# What share of Se replaced by Te brings PbSe (rock salt) to the wanted mean nearest-neighbour distance

Problem: find the share of Se replaced by Te for which the mean nearest-neighbour distance of PbSe (rock salt) is 3.2698 Å, within 0.0090 Å. Method: calculations with PW91, carried out in GPAW 26.7.0. Only the settings 0, 25, 50, 75 and 100 % are available for the runs, so the answer has to be one of these.

Starting at 25 %, we obtain 3.1500 Å. Too low so far. To learn which way the value moves, we make a second run at 75 %, which gives 3.2351 Å. From a straight line through the two latest points, the target should be near 95 %. At 100 %, the nearest possible setting, we get 3.2728 Å. That result is close enough to 3.2698 Å, and the search stops after three runs.